The question here is which of 14 crystals of three elements has a minimum direct gap of 2.45 eV, to within 0.10 eV. We calculate the minimum direct gap for one candidate at a time with PBEsol in FLEUR. For the structures, we used geometries relaxed with r2SCAN. The table below gives the mean atomic mass of each candidate, which is already known.

| candidate | structure | mean atomic mass (u) |
|---|---|---|
| Pb7SeS6 | C2/m | 123 |
| CoCuO2 | R-3m | 39 |
| Ti3Bi4O12 | I4/mmm | 62 |
| K2HgO2 | I4/mmm | 62 |
| Na2PtH6 | Fm-3m | 27 |
| MgHgTe2 | P3m1 | 120 |
| Mg2SeS | R-3m | 40 |
| Sr2SeS | R-3m | 72 |
| YNbO4 | I-4m2 | 41 |
| HfRhBi | half-Heusler | 163 |
| BaMg2P2 | P-3m1 | 50 |
| BiSbSe3 | R3m | 114 |
| TiSnO4 | I-4m2 | 38 |
| BaCeO3 | cubic perovskite | 65 |

Among crystals of three elements, a higher mean atomic mass has mostly gone with a smaller minimum direct gap in earlier results. We use this to choose the next candidate.

The first candidate is Pb7SeS6, and its minimum direct gap comes out as 0.32 eV. Since the value is too low, a crystal with a lower mean atomic mass comes next. That is BaMg2P2, at 50 u, and it yields 1.69 eV. The result is too low. Choosing a lower mean atomic mass, we take Na2PtH6, whose mean atomic mass is 27 u, and get 4.22 eV. From a straight line through the last two results, the mean atomic mass we want is about 43 u. The nearest remaining candidate is YNbO4 (41 u), giving 2.38 eV. This is the crystal in question, found after four runs.